The question considered here is which share of Sn replaced by Ge gives Sn2Se3S (single layer) a mean nearest-neighbour distance of 2.657 Å, to within 0.008 Å. It is answered with PET-MAD-S 1.6 calculations carried out in UPET 0.3.1. The set of settings at which calculations were possible is limited to 0, 25, 50, 75 and 100 %.

A first run is made at 25 %, giving 2.581 Å.

This falls below the target. A second calculation, at 75 %, is needed to determine the direction of change, and it gives 2.519 Å.

The previous step went in the wrong direction. The next run is therefore placed on the opposite side, at 0 %, and yields 2.654 Å.

Since this agrees with the target of 2.657 Å to within the tolerance, the search concludes after three runs.

The following table gathers the runs described in this section, listed in the order in which they were performed.

| share replaced (%) | mean nearest-neighbour distance (Å) |
|---|---|
| 25 | 2.581 |
| 75 | 2.519 |
| 0 | 2.654 |